Sought among 8 crystals that contain barium: a minimum direct gap of 7.925 eV, within 0.100 eV. Candidates are calculated one at a time with HSE06@PBE in GPAW 26.7.0. Before these calculations, all structures were relaxed with PBE.

The candidates with their known mean atomic mass:

\begin{tabular}{lr}
\hline
candidate & mean atomic mass (u) \\
\hline
BaMgF4 (Pmn2\_1) & 39.6 \\
BaSrZrHfO6 (F-43m) & 59.1 \\
Ba3WO6 (Fm-3m) & 69.2 \\
BaPbO2 (P4/mmm) & 94.1 \\
Ba2NbAlO6 (Fm-3m) & 49.1 \\
Ba2NaLiP2 (P-62m) & 61.1 \\
BaSrMg4P4 (P-3m1) & 44.6 \\
BaNbAsO6 (P312) & 44.6 \\
\hline
\end{tabular}

Previous results for crystals that contain barium mostly pair a higher mean atomic mass with a smaller minimum direct gap, and candidates are chosen accordingly.

The first candidate, BaSrMg4P4, gives 2.405 eV. Below the target, so a lower mean atomic mass is tried next. BaMgF4, at 39.6 u, gives 7.918 eV. Close enough to 7.925 eV, so this is the crystal sought.